Selection of a crystal by elastic constant C12 from crystals that contain iodine

An elastic constant C12 of 25.6 GPa, to within 2.0 GPa, is the aim of a search among 13 crystals that contain iodine. Candidates are calculated one at a time with PBEsol in the unnamed plane-wave code. The candidates are listed below together with their mean nearest-neighbour distance, taken from earlier calculations.

```
candidate         structure  mean nearest-neighbour distance (Å)
K2Na3I5              I4/mmm                                3.207
Th2SbIO2               P4mm                                2.674
BaI2                  P-62m                                3.502
KAs4IO6              P6/mmm                                2.076
Th2BiIO2               P4mm                                2.689
Rb2IBrO6                R3m                                2.007
CsBaI3     cubic perovskite                                3.583
LiCuIBr                P3m1                                2.497
Mg2AsI                 P3m1                                2.609
K4I3Cl                Im-3m                                3.580
Cs2GePbI6             Fm-3m                                3.209
Na6CdI8               Fm-3m                                3.100
ScI3O9                 P6_3                                1.848
```

Earlier results for crystals that contain iodine indicate that a larger mean nearest-neighbour distance mostly comes with a lower elastic constant C12, and the candidates are chosen with this in mind. An elastic constant C12 of 13.6 GPa is obtained for the first candidate, Rb2IBrO6. As the value is too low, ScI3O9 is calculated next, its mean nearest-neighbour distance being smaller at 1.848 Å. The result is 25.2 GPa. This crystal is therefore the one sought, and the search is ended.